The aim is to find the biaxial strain in the (110) plane at which LiMgN (half-Heusler) has a minimum direct gap of 2.358 eV, within 0.010 eV. Each run is a PBE calculation in VASP. Only -2.4, -1.6, -0.8 and 0 % are possible as settings for the runs.

The search starts at -0.8 %. The result is 2.397 eV. The result is too high, but a single run does not show the direction. The next run, at -1.6 %, gives 2.457 eV. By a linear estimate from the last two runs, the target lies at about -0.28 %. The next run uses the nearest setting, 0 %, and gives 2.332 eV. The search ends without a match. Between -0.8 % and 0 %, two adjacent settings, the result passes 2.358 eV, yet neither lands within the tolerance. 0 % comes closest, giving 2.332 eV. Interpolating linearly between them gives a setting of about -0.32 %.